## Biaxial strain in the (0001) plane as a control on the mean nearest-neighbour distance of SrCeO3 (P3m1)

Calculations with SevenNet-0 in SevenNet are used to determine the biaxial strain in the (0001) plane at which SrCeO3 (P3m1) has a mean nearest-neighbour distance of 2.300 Å, to within 0.001 Å. It should be kept in mind that the calculations were restricted to -4.5, -3, -1.5 and 0 %.

Starting at 0 %, the result is 2.306 Å. The current value is too high, and the physics offers a clear guide here: stretching a crystal usually moves its atoms apart. Following this, the search turns to -1.5 %, where the value is 2.300 Å. With the result now inside the tolerance, the search ends. It required two runs in all.